Using the unnamed code with PBEsol, we calculate the maximum zone-centre phonon frequency without LO shift of 9 crystals of four elements one at a time, until one reaches 337.8 cm⁻¹ within 20.0 cm⁻¹. Known values of the bulk modulus, taken from earlier calculations, are given for all candidates in the table.

```
candidate   structure  bulk modulus (GPa)
GaAuPdSb         P3m1                 112
AlGa2AsN2        Imm2                 128
NbAlMoC         P-6m2                 194
Mg3Cd3SeS5       Pmm2                  79
TiPtSiGe       Pmn2_1                 151
Sc3AlBN5           Cm                 185
Zn3Cd2SeS4      I-4m2                  69
ZnPbSeS        P4/mmm                  63
KNaAl2Te4        I422                  23
```

Among crystals of four elements, a higher bulk modulus has mostly gone with a higher maximum zone-centre phonon frequency without LO shift in earlier results, and the search uses this as a guide.

For NbAlMoC, the first candidate, the result is 656.5 cm⁻¹. With the result too high, we turn to AlGa2AsN2, which has a lower bulk modulus (128 GPa). Result: 638.1 cm⁻¹. The value lies above the target. Next is Zn3Cd2SeS4, whose bulk modulus of 69 GPa is lower, and it gives 313.0 cm⁻¹. The linear estimate from the last two results is a bulk modulus of about 74 GPa. Mg3Cd3SeS5, with 79 GPa, is nearest among those left and gives 330.1 cm⁻¹. This crystal is the one sought, so the search ends after four runs.